In this exercise, the Young's modulus of 10 crystals of four elements is calculated one at a time with MACE-MPA-0 in MACE until one comes within 8 GPa of 157 GPa.

For each candidate, the volume per atom was obtained in earlier calculations. The values are collected here.

| candidate | structure | volume per atom (Å³) |
|---|---|---|
| Hf4VCr2N7 | C2/m | 10.54 |
| Al2In4Sb3P3 | P3m1 | 29.11 |
| InFeBi2O6 | R3 | 14.05 |
| CaSnSO2 | P4/mmm | 17.09 |
| Si3GeSn2N8 | Cc | 13.00 |
| ScInB2O6 | R32 | 10.60 |
| Sr2ZrHfO6 | P4mm | 14.57 |
| BaSr2Ge3O9 | P4/mmm | 11.82 |
| Cs3Rb3Br2O2 | Fmmm | 37.08 |
| YScIn2N4 | R3m | 13.18 |

For crystals of four elements, the volume per atom and the Young's modulus mostly move in opposite directions in earlier results, with a larger volume per atom going with a lower Young's modulus. The choice below follows this.

As a first candidate, Hf4VCr2N7 gives 260 GPa. Too high. A larger volume per atom is needed, so CaSnSO2 (17.09 Å³) is next, giving 115 GPa. Next, a linear estimate from the last two results gives a volume per atom of about 15.19 Å³, so Sr2ZrHfO6 (14.57 Å³) is calculated. It gives 160 GPa. Here the search ends, since this is the crystal we wanted.